Our aim is to find the biaxial strain in the (100) plane at which BeO (P4_2/mnm) has a mean nearest-neighbour distance of 1.6314 Å, within 0.0020 Å. To this end we carry out a series of PBEsol calculations in VASP. We should keep in mind that runs are possible only at 0, +1, +2 and +3 %.

The search opens with a run at 0 %, which gives 1.6180 Å.

To correct a value that is too low, we use the fact that stretching a crystal usually moves its atoms apart. It points to +2 % as the next setting, for which we find 1.6377 Å.

A linear estimate from the last two runs places the target near +1.4 %. The nearest setting we can use is +1 %, and there the calculation gives 1.6276 Å.

The neighbouring settings +1 % and +2 % give results on either side of the target of 1.6314 Å, yet neither falls within the tolerance. The closer of the two is +1 %, with 1.6276 Å, and a straight line between the two results would reach the target at about +1.4 %.